I want to find the thickness of a film with (11-20) faces at which BN (wurtzite) has a mean nearest-neighbour distance of 1.495 Å, within 0.003 Å. For this, I run PET-OMat-S calculations in UPET 0.3.1. My calculations are restricted to the settings 3.8, 6.4, 8.9 and 11.5 Å, so I cannot evaluate any value in between.

The first run, at 11.5 Å, gives 1.522 Å.

Because the starting setting was already at the edge of the range and its result was too high, the search can only move in one direction. I take 8.9 Å and obtain 1.511 Å.

The direction was right, but the step too short. At 6.4 Å, further on, the result is 1.496 Å.

This is close enough to 1.495 Å, so no further run is needed.